The question was which of 10 crystals of space group P3m1 comes to a mean nearest-neighbour distance of 2.51 Å, within 0.02 Å. I calculated the mean nearest-neighbour distance one candidate at a time with optB88-vdW in SIESTA 5.4.2.

I started from the known mean atomic mass of each candidate, listed in the table below.

| candidate | mean atomic mass (u) |
|---|---|
| HfMoTe2S2 | 99 |
| Al2GaSb2As | 74 |
| Si3SnC4 | 31 |
| In4SbP3 | 84 |
| Sc2Te2ICl | 85 |
| CuAgPt | 122 |
| In3Sb2N | 100 |
| AlGa2AsP2 | 51 |
| AlGa2As3 | 65 |
| GaIn3N4 | 59 |

The choice was guided by earlier results for crystals of space group P3m1, where those with a higher mean atomic mass mostly also have a larger mean nearest-neighbour distance. I started with In4SbP3, whose mean nearest-neighbour distance came out at 2.63 Å. Since the result was above the target, I moved to Al2GaSb2As, with a lower mean atomic mass of 74 u, and got 2.60 Å. On a straight line through the previous two points the target falls at a mean atomic mass of about 44 u. Taking the nearest candidate left, AlGa2AsP2 (51 u), gave 2.42 Å. Being too low, the result pointed to a crystal with a higher mean atomic mass. That was GaIn3N4, at 59 u, with a result of 2.11 Å. GaIn3N4 did not behave as the rule of thumb suggested and moved the result away from the target. Evidently the mean atomic mass is not the whole story, and I kept going. To bring the value up, the next candidate needed a higher mean atomic mass, so I took AlGa2As3 (65 u), which gave 2.50 Å. This is therefore the crystal the search was meant to find, reached after five runs.